## How the pressure can be chosen to give TaNb3C4 (C2/m) a required mean nearest-neighbour distance

We wish to determine the pressure that brings the mean nearest-neighbour distance of TaNb3C4 (C2/m) to 2.2256 Å, to within 0.0005 Å. The calculations are made in CP2K with PBE. It should be kept in mind that runs are possible at 0, 1.5, 3 and 4.5 GPa and at no other settings.

A first calculation is made at 0 GPa. The result is 2.2325 Å. Our result is too high, and we use what is known to decide the next step. As pressure usually brings the atoms closer together, the appropriate setting is 1.5 GPa. With it we obtain 2.2290 Å. Assuming a straight line through the two most recent points, we expect the target at about 3.0 GPa. The run at 3 GPa, the nearest available setting, gives 2.2256 Å. With this result the target is met within the tolerance. In total the search required three runs.